Goal: find the biaxial strain in the (001) plane at which NiCu2 (I4/mmm) has a density of 9.24 g/cm³ (±0.01 g/cm³). All runs used PET-MAD-S 1.6 in UPET. Runs are only available at -0.8, 0, +0.8 and +1.6 %.

At 0 % the result is 9.32 g/cm³. The value is too high, and since stretching a crystal usually lowers its density, the next run uses +0.8 %. It gives 9.28 g/cm³. Drawing a straight line through the last two results gives about +1.60 %. At +1.6 %, the closest setting, the result is 9.24 g/cm³. 9.24 g/cm³ at +1.6 % is close enough to 9.24 g/cm³. That took three runs.